## A target shear modulus among crystals that contain vanadium

Target: a shear modulus of 79.5 GPa, within 6.0 GPa, among 14 crystals that contain vanadium. Candidates were calculated one by one with PET-OMAD-S in UPET. The table gives the formation energy of each candidate, taken from earlier calculations.

| candidate | structure | formation energy (eV/atom) |
|---|---|---|
| V3W | Fm-3m | −0.0513 |
| V3Ag | Cu3Au type | 0.3562 |
| Ti5V2C2N5 | R3m | −1.4991 |
| V2Mo | cubic Laves | 0.0002 |
| HfVSi4 | Amm2 | −0.5219 |
| NbVC2 | P4/mmm | −0.4985 |
| TaV5N6 | P-62m | −1.2889 |
| TaNbVC2 | R3m | −0.5711 |
| Ti2VCN2 | P3m1 | −1.4490 |
| Nb5VAs2 | P-4m2 | −0.3692 |
| TaNb2VAs2P2 | Pmm2 | −0.8416 |
| TiTa2VSi4 | Pmm2 | −0.4181 |
| VMo | Cmmm | −0.1106 |
| NbVCN | P3m1 | −0.7934 |

Earlier results for crystals that contain vanadium suggest that the shear modulus is mostly lower where the formation energy is higher, and the search uses this as a guide.

The search starts with Ti2VCN2, giving 166.7 GPa. The result is above the target, so we moved to TaNbVC2, whose formation energy is higher at −0.5711 eV/atom. It gives 112.0 GPa. A straight line through the last two results puts the target at a formation energy of about −0.0495 eV/atom. Of those left, V3W comes nearest (−0.0513 eV/atom), and it gives 30.8 GPa. A linear estimate from the last two points suggests a formation energy near −0.3631 eV/atom. The closest remaining candidate is Nb5VAs2, at −0.3692 eV/atom, giving 79.7 GPa. This meets the target of 79.5 GPa, so it is the crystal in question.